For InP (zinc blende), I'm looking for the share of In replaced by Al that gives a transverse speed of sound of 2.753 km/s ± 0.060 km/s, using PET-OMAD-S in UPET. Calculations were possible at 0, 25, 50, 75 and 100 %, and at no other settings.

Run 1 at 50 % comes out at 3.026 km/s. That's too high, and one run doesn't show which way to go, so the next is at 0 %. It gives 2.577 km/s.

The last two runs, joined by a straight line, hit the target at roughly 20 %. 25 % is the nearest setting I can use, and it gives 2.732 km/s. That meets the target of 2.753 km/s within the tolerance. The search is finished.